Which pressure gives In2TeSe (R3m) the wanted mean nearest-neighbour distance

Runs with PET-OMat-S+D3(BJ) in UPET determine at which pressure the mean nearest-neighbour distance of In2TeSe (R3m) equals 2.663 Å, within 0.005 Å. The search is limited to the settings 0, 2, 4 and 8 GPa.

We start at 2 GPa and obtain 2.726 Å. The value so far is too high. Since pressure usually brings the atoms closer together, the search moves to 4 GPa, which gives 2.701 Å. From a linear estimate on the last two points, the target lies at about 7.0 GPa. The run at the nearest setting, 8 GPa, gives 2.662 Å. That is within the tolerance, which ends the search after three runs.